The question is which of 11 crystals of space group P-4m2 has a bulk modulus equal to 53 GPa to within 5 GPa. Candidates are calculated one after another with PET-OMAD-S, using UPET.

For each candidate, the volume per atom from earlier calculations is as follows.

| candidate | volume per atom (Å³) |
|---|---|
| Mg2TeSe | 29.6 |
| GePb4C3 | 21.2 |
| TaNbRu2Sb2 | 19.1 |
| Zn4Te3Se | 26.5 |
| Ti2ZnCuSi4 | 13.6 |
| Ge2SnPb | 30.1 |
| Nb6GaSb | 17.4 |
| NbSiC2 | 12.2 |
| Na2InCuP2 | 19.5 |
| Cd2TeSe | 31.1 |
| Al2Ga2SbAs3 | 24.3 |

For crystals of space group P-4m2, earlier results indicate that volume per atom and bulk modulus mostly move in opposite directions: a larger volume per atom goes with a lower bulk modulus. This relation is used to select candidates. For Cd2TeSe, the first crystal calculated, the bulk modulus comes out as 45 GPa. Since the value falls short of the target, the search moves to a smaller volume per atom. Ge2SnPb, at 30.1 Å³, gives 44 GPa. For Ge2SnPb, the deviation from the target increased, against the expected tendency. This shows that volume per atom is not the only factor. The search proceeds. To raise the result, Mg2TeSe is chosen, whose volume per atom is smaller (29.6 Å³). Its value is 38 GPa. Mg2TeSe moves the result in the wrong direction. The rule based on volume per atom does not hold in this case, and the search is continued. Since the value falls short of the target, the search moves to a smaller volume per atom. Zn4Te3Se, at 26.5 Å³, gives 51 GPa. The result agrees with the target of 53 GPa within the tolerance. This crystal is therefore the one sought, found after four runs.